We run SIESTA 5.4.2 with PBE at several values of the biaxial strain in the (001) plane until the volume per atom of ZrHfO4 (Pc) lies within 0.020 Å³ of 11.402 Å³. The setup permits runs at -1.5, -1, -0.5 and 0 %. No intermediate or further settings enter the calculation.

At -1 %, the first calculation yields 11.353 Å³. The current value is too low. Since stretching a crystal usually gives it more volume, the search moves to -0.5 %, which gives 11.432 Å³. The search ends without a match. Settings -1 % and -0.5 % sit next to each other and their results enclose 11.402 Å³, yet both miss the tolerance. The nearer one is -0.5 % at 11.432 Å³. Interpolating linearly between them gives roughly -0.69 %.